This search looks among 10 crystals that contain zirconium for a shear modulus of 32.93 GPa within 4.00 GPa. Each candidate is calculated in turn with PET-OMat-S in UPET. Listed here is volume per atom for the candidates, as found in earlier calculations.

```
candidate   structure  volume per atom (Å³)
Zr2Fe8WMo        P3m1                13.238
SrZrZn4Sb4       P2/m                25.525
ZrHfCN           P3m1                12.386
Zr3Hf2N5       I4/mmm                11.940
Zr2NbWC4         C2/m                11.849
ZrHfIn6          I4mm                22.933
ZrHfN2       I4_1/amd                11.895
ZrHfNbN3         Imm2                11.616
ZrHfFe4         P-6m2                14.225
Zr4ZnAlC2       P-6m2                17.303
```

Guiding the choice is a rule from earlier results for crystals that contain zirconium: as volume per atom rises, shear modulus mostly falls.

For the first candidate, Zr3Hf2N5, the shear modulus comes out at 130.89 GPa. Since the result is above the target, ZrHfIn6 is chosen next for its larger volume per atom of 22.933 Å³. Its result is 32.43 GPa. That matches 32.93 GPa closely enough, so the search stops after two runs.